We search 8 oxygen-doped crystals for a change in volume per atom of 0.62 %, within 0.02 %, running r2SCAN in VASP on a single candidate at each step.

Earlier calculations provide the following values of the distance to the site's neighbours for the candidates.

```
candidate	crystal structure	defect	mean distance to neighbours (Å)
HfTi3N4	R-3m	O-doped, cell of 32 atoms	2.2594
ScAlInN3	P-3m1	O-doped, cell of 48 atoms	2.3218
Ta2CN	Pmma	O-doped, cell of 32 atoms	2.3014
AlIn3N4	Pm	O-doped, cell of 32 atoms	2.1391
Zr3HfN4	Pm-3m	O-doped, cell of 64 atoms	2.3755
GaAl3N4	Pm	O-doped, cell of 32 atoms	1.9798
GeN2	Pa-3	O-doped, cell of 24 atoms	1.9535
TiTaCN	R3m	O-doped, cell of 28 atoms	2.3074
```

For oxygen-doped crystals, earlier results indicate that the distance to the site's neighbours and the change in volume per atom mostly move in opposite directions. The search therefore picks candidates by their distance to the site's neighbours.

1. We start with O-doped ScAlInN3, which gives 0.02 %.
2. Since the value is too low, the next choice is O-doped GaAl3N4, with a smaller distance to the site's neighbours of 1.9798 Å. The calculation returns 0.60 %.

The search therefore ends with this crystal as the one sought.